Which of 12 films with (11-20) faces has a surface energy of 1.63 J/m², within 0.06 J/m²? We calculate the surface energy for one candidate at a time, using PBE in VASP. Below is the mean nearest-neighbour distance of each candidate. These numbers are from earlier calculations.

```
candidate,crystal structure,film,mean nearest-neighbour distance (Å)
GeSn2Te2Se(11-20),P3m1,8.7 Å,2.8048
Ga5As4P(11-20),R3m,8.1 Å,2.4372
ScGaIn2O6(11-20),P-6m2,6.9 Å,1.9990
RbLuSe2(11-20),R-3m,4.2 Å,2.8972
HfMoN2(11-20),P-6m2,8.9 Å,2.1244
HfSiC2(11-20),P6_3mc,5.0 Å,1.9170
ZnO(11-20),wurtzite,4.9 Å,1.9193
Al5AsP4(11-20),R3m,7.8 Å,2.3580
HgCdTe2(11-20),R3m,9.4 Å,2.8142
Mg3TeSeS(11-20),P3m1,4.3 Å,2.4839
GaInSb2(11-20),R3m,11.4 Å,2.7286
Tl2CO(11-20),P3m1,7.7 Å,2.2466
```

I used a trend from earlier results for films with (11-20) faces. In these, a larger mean nearest-neighbour distance mostly comes with a lower surface energy.

We start with GeSn2Te2Se(11-20). The result is 0.19 J/m². This is too low. So we pick a crystal with a smaller mean nearest-neighbour distance: ZnO(11-20), with 1.9193 Å. It gives 0.92 J/m². Since the result is too low, we look for a smaller mean nearest-neighbour distance. HfSiC2(11-20) has 1.9170 Å. Its result is 1.62 J/m². This is within the tolerance of the target. So this is the crystal we were looking for.